**Target volume per atom of Al (fcc) and the pressure that yields it**

For Al (fcc), we vary the pressure until the volume per atom matches 14.831 Å³ within 0.100 Å³. All runs use AM05 in VASP. The available settings are limited to 0, 4, 8 and 16 GPa.

A first run at 0 GPa gives a value of 16.081 Å³. We know that pressure lowers the volume per atom. As the present value is too high, the search continues with 4 GPa and obtains 15.423 Å³.

The last two runs define a straight line that meets the target at about 7.6 GPa. We therefore calculate at 8 GPa, the nearest option, which gives 14.885 Å³. The result meets the target of 14.831 Å³ within the tolerance, so the search stops after three runs.